At which biaxial strain in the (100) plane does Ni2Cu2Ru (C2/m) attain a volume per atom of 11.591 Å³ (tolerance 0.030 Å³)? This is addressed with PBEsol calculations performed in VASP. Calculations are available only at the following settings: -3, -1.5, 0, +1.5 and +3 %.

The first setting, 0 %, yields 11.468 Å³. The current value is too low. Since stretching a crystal usually gives it more volume, the next run uses +3 % and gives 11.697 Å³. A linear fit to the two most recent results places the target near +1.6 %. At +1.5 %, the nearest setting available, the result is 11.592 Å³. As this is within tolerance of the target value, no further runs are needed.